**A screen of crystals of three elements for a chosen transverse speed of sound**

We search 12 crystals of three elements for a transverse speed of sound of 1.86 km/s, within 0.09 km/s, and calculate the transverse speed of sound for one candidate at a time with PET-MAD-S 1.6 in UPET 0.3.1.

Before the search, we collect the known mean atomic mass of every candidate in a table.

| candidate | structure | mean atomic mass (u) |
|---|---|---|
| In3AsP2 | Imm2 | 80 |
| Zr3WO8 | P1 | 49 |
| AlCu2Ru | P-3m1 | 64 |
| VPdPt | Pmmn | 117 |
| Ge5SnN8 | I-4 | 42 |
| CaLa3Sn2 | P-3m1 | 116 |
| Na2CdSi | F-43m | 47 |
| TiTaMo2 | Heusler | 105 |
| AlInBi2 | Pmmm | 140 |
| GaCuSe2 | I-42d | 73 |
| AlIn4P5 | R3m | 64 |
| ZrPN3 | Amm2 | 33 |

Earlier results show a trend for crystals of three elements. When their mean atomic mass is higher, their transverse speed of sound is mostly lower, so I let this guide the choice.

The search opens with TiTaMo2, which gives 2.11 km/s.

To bring the result down, we look for a crystal with a higher mean atomic mass. CaLa3Sn2, at 116 u, gives 1.81 km/s.

The search stops here, after two runs, because this crystal meets the target closely enough.